This search goes through 10 films with (001) faces one at a time, calculating the minimum direct gap with PBEsol in the unnamed plane-wave code, until one reaches 3.365 eV within 0.100 eV.

Values of mean nearest-neighbour distance already calculated for the candidates:

```
candidate	crystal structure	film	mean nearest-neighbour distance (Å)
TaAlO4(001)	C2/m	12.3 Å	1.8647
NaMgAs(001)	P4/nmm	14.2 Å	2.8228
LiAlO2(001)	P4_12_12	11.0 Å	1.7686
Ca2PN3(001)	Cmce	16.8 Å	1.8820
LaBiO4(001)	C2/c	8.3 Å	2.1318
TiO2(001)	I4_1/amd	14.3 Å	1.9264
Al2Ga2SiO8(001)	C2/m	22.4 Å	1.7815
Bi2Se3(001)	Pnma	11.4 Å	2.7311
Ba2SrS3(001)	Immm	13.2 Å	3.0010
AlN(001)	rock salt	16.2 Å	2.0156
```

Previous results suggest that, for films with (001) faces, the minimum direct gap is mostly smaller where the mean nearest-neighbour distance is larger. Candidates are picked with this in mind.

The first candidate is Ba2SrS3(001), and its minimum direct gap comes out as 2.004 eV. Since that is too low, Bi2Se3(001) is run next for its smaller mean nearest-neighbour distance (2.7311 Å). It gives 1.183 eV. With Bi2Se3(001) the value moved away from the target rather than towards it, which shows that mean nearest-neighbour distance is not the whole story. The search continues. As the result is below the target, the next candidate should have a smaller mean nearest-neighbour distance. TaAlO4(001), at 1.8647 Å, comes out at 4.014 eV. The last two results, joined by a straight line, point to a mean nearest-neighbour distance of about 2.0633 Å. Running AlN(001) (2.0156 Å), the nearest remaining, gives 3.415 eV. That is the one. Four runs in all.